### Matching a required maximum zone-centre phonon frequency without LO shift within crystals that contain zirconium

The search covers 14 crystals that contain zirconium. Maximum zone-centre phonon frequency without LO shift is calculated successively with PET-OMAD-S in UPET 0.3.1 until a value within 20.0 cm⁻¹ of 342.0 cm⁻¹ is found.

Known values of mean atomic mass for all candidates:

| candidate | mean atomic mass (u) |
|---|---|
| Zr2VWN4 (Cm) | 59.2 |
| Zr3Zn4W3 (Amm2) | 108.7 |
| ZrPt3 (Cu3Au type) | 169.1 |
| ZrAg2 (I4/mmm) | 102.3 |
| ZrHfTi2Si4 (Pmmm) | 59.7 |
| ZrCu2WO6 (R-3) | 49.8 |
| ZrTaSiGe (Pmmm) | 93.2 |
| ZrHf3N4 (P-6m2) | 85.3 |
| Zr2Hf3N5 (C2/m) | 78.8 |
| ScZr2C3 (I4/mmm) | 43.9 |
| ZrVN2 (R-3m) | 42.5 |
| ZrW2MoN4 (P2/m) | 76.4 |
| Zr3Hf2C2N3 (Immm) | 69.7 |
| Zr3HfN4 (P-6m2) | 63.5 |

In earlier results for crystals that contain zirconium, mean atomic mass and maximum zone-centre phonon frequency without LO shift mostly move in opposite directions: a higher mean atomic mass means a lower maximum zone-centre phonon frequency without LO shift. This informs which candidate is tried.

The first candidate is ZrCu2WO6. Its maximum zone-centre phonon frequency without LO shift is 790.2 cm⁻¹. The value is too high. ZrAg2, whose mean atomic mass is higher at 102.3 u, is calculated next and gives 196.7 cm⁻¹. Fitting a straight line to the last two points gives a mean atomic mass of about 89.4 u. ZrTaSiGe, at 93.2 u, is the nearest match left. It yields 351.9 cm⁻¹. This crystal is the one that was looked for.